**Crystals that contain copper with a chosen maximum zone-centre phonon frequency without LO shift**

The task is to find, among 11 crystals that contain copper, one with a maximum zone-centre phonon frequency without LO shift of 270 cm⁻¹, within 5 cm⁻¹. Candidates are calculated one by one with PBE in SIESTA. Earlier calculations give the mean nearest-neighbour distance of each candidate:

| candidate | mean nearest-neighbour distance (Å) |
|---|---|
| InCuPt (half-Heusler) | 2.6120 |
| Cu5Ir (R-3m) | 2.3712 |
| In3Cu2Au2Sn (Pmm2) | 2.7491 |
| Ni3Cu (Cu3Au type) | 2.5051 |
| NbCo2Cu (P4/mmm) | 2.5574 |
| TaCu (WC type) | 2.7913 |
| AlNiCuAg (F-43m) | 2.6119 |
| Cu2SbBr (R-3m) | 2.7304 |
| NiCuRu2 (R-3m) | 2.5854 |
| NiCu3 (Fm-3m) | 2.4752 |
| Cu2GeO4 (I-42m) | 1.8611 |

Among crystals that contain copper, earlier results link the two properties. When the mean nearest-neighbour distance is larger, the maximum zone-centre phonon frequency without LO shift is mostly lower. The choice follows this.

NbCo2Cu is calculated first. It gives 263 cm⁻¹.

The last result is too low. So a crystal with a smaller mean nearest-neighbour distance is next: Ni3Cu, with 2.5051 Å. It gives 245 cm⁻¹.

Ni3Cu breaks the rule of thumb. Its result lies further from the target. Other factors besides the mean nearest-neighbour distance matter. The search continues. Since the result is too low, the next candidate has a smaller mean nearest-neighbour distance. This is NiCu3, with 2.4752 Å. Its result: 274 cm⁻¹.

NiCu3 reaches the target with 274 cm⁻¹.